Here we search among crystals. There are 12 sheets that contain tantalum to choose from. We want a work function of 5.494 eV (within 0.040 eV). Each calculation uses the unnamed code with PBE+D3(BJ) and covers one candidate.

Before we start, here is the mean nearest-neighbour distance of each candidate, taken from earlier calculations.

```
candidate                    form  mean nearest-neighbour distance (Å)
TaSnS4               single layer                                 2.49
TaSeS                single layer                                 2.50
Ta2NiS5              single layer                                 2.34
Ta3VSe8              single layer                                 2.54
TaSn2SeS5            single layer                                 2.50
TaWS4                    3 layers                                 2.42
TaS2       turned 180°, S over Ta                                 2.47
Ta4MoS10                 2 layers                                 2.45
Ta2PdSe5             single layer                                 2.55
Zr2HfTaS8                2 layers                                 2.50
TaWSe4               single layer                                 2.56
TaSnSe4                  4 layers                                 2.61
```

Among sheets that contain tantalum, a larger mean nearest-neighbour distance mostly goes with a smaller work function. This guides our choice.

1. Candidate one is TaSeS, with a result of 4.848 eV.
2. To bring the value up, the next candidate has a smaller mean nearest-neighbour distance: Ta2NiS5 (2.34 Å). The result is 5.478 eV.

This crystal is the one we were looking for.